From a set of 13 crystals of space group P-3m1, a crystal with a minimum optical phonon frequency of 33.65 cm⁻¹ is sought, with a tolerance of 3.00 cm⁻¹. The minimum optical phonon frequency is computed for one candidate at a time using PET-MAD-S 1.6 in UPET.

The table below lists the previously calculated mean nearest-neighbour distance for each of the candidates.

| candidate | mean nearest-neighbour distance (Å) |
|---|---|
| InAu3Ge4 | 2.69 |
| Rb2LiRhBr6 | 2.74 |
| Ba3HfSn2O9 | 2.24 |
| In2CuAu | 2.67 |
| InCu2Au | 2.67 |
| Ca2PbF6 | 2.37 |
| LiCu3Si2 | 2.40 |
| Al2GaH9 | 1.70 |
| YGe2Pb2 | 2.85 |
| Zr3HfMo2N6 | 2.25 |
| Al6CuPt2 | 2.53 |
| ScAg3Bi2Se6 | 2.86 |
| Pb3TeS2 | 3.05 |

Among crystals of space group P-3m1, a larger mean nearest-neighbour distance has mostly been found together with a lower minimum optical phonon frequency in earlier results, and the search is directed accordingly.

1. In2CuAu is taken as the first candidate. The calculated minimum optical phonon frequency is 79.73 cm⁻¹.
2. The value lies above the target. The search therefore moves to Pb3TeS2, whose mean nearest-neighbour distance of 3.05 Å is larger, and obtains 34.89 cm⁻¹.

With this result the search is complete after two runs. The crystal matches 33.65 cm⁻¹ within the tolerance.